One at a time, 10 films that contain cadmium are calculated with PBEsol in the unnamed plane-wave code until one gives an ionisation energy of 4.93 eV within 0.05 eV. As a starting point, the table below gives the band gap of each candidate from earlier calculations.

\begin{tabular}{lrrr}
\hline
candidate & crystal structure & film & band gap (eV) \\
\hline
Cd2SiSnP4(100) & I-4 & 11.5 Å & 0.9 \\
CdAg2SiS4(100) & I-42m & 11.0 Å & 1.2 \\
HfCdO3(11-20) & R3c & 11.0 Å & 2.3 \\
CdCN2(11-20) & R-3m & 12.3 Å & 2.2 \\
CdSiN2(010) & Pna2\_1 & 10.0 Å & 1.5 \\
CdTe(110) & zinc blende & 20.6 Å & 1.0 \\
InCdSbS(11-20) & R3m & 11.0 Å & 0.8 \\
CdPb3Te4(11-20) & R-3m & 11.2 Å & 0.6 \\
CdGeAsP(11-20) & R3m & 8.1 Å & 0.2 \\
CdHgTeSe(11-20) & R3m & 6.7 Å & 0.9 \\
\hline
\end{tabular}

For films that contain cadmium, earlier results show that a larger band gap mostly goes with a higher ionisation energy. This trend guides the choice of the next candidate.

For CdAg2SiS4(100), the first candidate, the calculated ionisation energy is 6.17 eV. A smaller band gap is needed, and CdGeAsP(11-20) (0.2 eV) is calculated next, returning 4.85 eV. A larger band gap is needed, and CdPb3Te4(11-20) (0.6 eV) is calculated next, returning 4.72 eV. With CdPb3Te4(11-20), the rule of thumb based on band gap fails, and the result moves away from the target. The search continues. Next is InCdSbS(11-20), whose band gap of 0.8 eV is larger. Its result is 4.94 eV. Matching the target of 4.93 eV, this crystal is the one sought, found after four runs.